Our task is to find a crystal. It should have a substitution energy of 0.66 eV, within 0.09 eV. The candidates are 12 aluminium-doped crystals, and we calculate them one by one with SevenNet-0 in SevenNet 0.13.0.

Earlier calculations give the change in volume per atom of each candidate. The table below lists these values.

| candidate | crystal structure | defect | change in volume (%) |
|---|---|---|---|
| Si5Ge4C | R3m | Al-doped, cell of 30 atoms | 0.75 |
| SiGe3 | P3m1 | Al-doped, cell of 36 atoms | 0.42 |
| Nb3Ga | Pm-3n | Al-doped, cell of 32 atoms | 0.10 |
| CdHgTeSe | P3m1 | Al-doped, cell of 36 atoms | -0.90 |
| Ba2ZnAsN | P2_1/m | Al-doped, cell of 40 atoms | 0.12 |
| Si2GeO6 | C2 | Al-doped, cell of 36 atoms | 1.76 |
| HgCdTe2 | R3m | Al-doped, cell of 28 atoms | -1.11 |
| Si7Ge | R3m | Al-doped, cell of 32 atoms | 0.37 |
| FeCu2GeS4 | I-42m | Al-doped, cell of 32 atoms | -0.35 |
| NiRu | R-3m | Al-doped, cell of 32 atoms | 0.50 |
| InCuSiSe4 | I-4 | Al-doped, cell of 35 atoms | -0.25 |
| Si3N4 | I-43d | Al-doped, cell of 28 atoms | 1.48 |

Earlier work on aluminium-doped crystals gives us a hint. If the change in volume per atom is larger, the substitution energy is mostly higher as well. We follow this hint when choosing. Our first choice is Al-doped CdHgTeSe. For it we obtain -0.49 eV. The target is higher than this. We move to a crystal with a larger change in volume per atom. That is Al-doped Ba2ZnAsN, at 0.12 %. The result is -0.80 eV. The result for Al-doped Ba2ZnAsN is a surprise. It lies further from the target, although the change in volume per atom suggested otherwise. The change in volume per atom is not the only factor. The search continues. With the value too low, the next choice is Al-doped Si3N4, whose change in volume per atom of 1.48 % is larger. The calculation gives 0.64 eV. This crystal fits. The search is over.